This report covers a search for the biaxial strain in the plane normal to [001] that gives FeS2 (Pnnm) a volume per atom of 12.50 Å³ within 0.04 Å³, based on PBEsol calculations in the unnamed plane-wave code. No settings other than -2.67, -2.06, -1.75, 0 and +4.24 % can be run.

A first run at 0 % gives a value of 12.98 Å³. The result so far is too high, and stretching a crystal usually gives it more volume. On that basis the search continues with -2.06 %, which returns 12.59 Å³.

A straight line through the last two runs reaches the target at about -2.54 %. The nearest available setting, -2.67 %, gives 12.48 Å³. The search ends here, since the result is close enough to the target. Total: three runs.